## The minimum direct gap of BiFeO3 (R3c) as a function of pressure

We ask at which pressure the minimum direct gap of BiFeO3 (R3c) reaches 0.71 eV, within 0.03 eV. PBE calculations in GPAW answer this. Calculations are available only at 0, 5, 10, 15 and 20 GPa.

We start at 20 GPa. This gives 0.55 eV. The search began at an end of the available settings. That result falls short of the target. The next candidate is 15 GPa, on the only side left. It yields 0.70 eV. The target is reached within the tolerance. In total, two runs were made.